Which biaxial strain in the (001) plane gives SrCaF4 (P4/mmm) the volume per atom we want?

The task is to find the biaxial strain in the (001) plane at which SrCaF4 (P4/mmm) has a volume per atom of 14.38 Å³, within 0.03 Å³. I use PET-OMAD-S in UPET 0.3.1 for the calculations. For this exercise, runs are possible at -3, -2, -1 and 0 % only.

I begin with 0 %, which yields 14.57 Å³. The current result is too high. I use the fact that stretching a crystal usually gives it more volume to choose the side, and run -1 %. The result is 14.37 Å³.

Close enough: the search finishes here, after two runs in total. By interpolation between runs, the setting for exactly 14.38 Å³ is about -0.95 %.